The search is among 10 crystals that contain lithium. The target is a density of 3.06 g/cm³, within 0.20 g/cm³. Calculations are made singly, with PBE in the unnamed code. The mean atomic mass of each candidate is available beforehand. It is shown here.

```
candidate           mean atomic mass (u)
LiF (CsCl type)                    12.97
LiRu (P4/mmm)                      54.00
Li5GaSb2 (F-43m)                   43.49
LiW3N3 (Pm-3m)                     85.78
Li2Si4P (P6/mmm)                   22.46
LiGe2As3 (P-3m1)                   62.83
LiHgS (P4/mmm)                     79.86
Li3F (P-62m)                        9.95
Li3SeF (Pm-3m)                     23.76
LiCr3 (Cu3Au type)                 40.73
```

For crystals that contain lithium, earlier results indicate that mean atomic mass and density mostly rise together. The candidates are chosen with this in mind.

For LiW3N3, taken first, a density of 13.72 g/cm³ is found.

This is too high. So a crystal with a lower mean atomic mass is taken next: LiF, with 12.97 u. It gives 2.57 g/cm³.

The value is too low. The next candidate, Li2Si4P, has a higher mean atomic mass (22.46 u). For it, 1.09 g/cm³ is obtained.

The result for Li2Si4P moved away from the target. This goes against the rule of thumb. So the mean atomic mass is not all that counts. The search is continued. To bring the value up, I chose LiCr3, whose mean atomic mass is higher at 40.73 u. Its result was 5.91 g/cm³.

The target is placed at a mean atomic mass of about 29.93 u by a straight line. The nearest candidate left is Li3SeF, with 23.76 u. It gives 3.09 g/cm³.

This is the crystal that was looked for, and the search ends.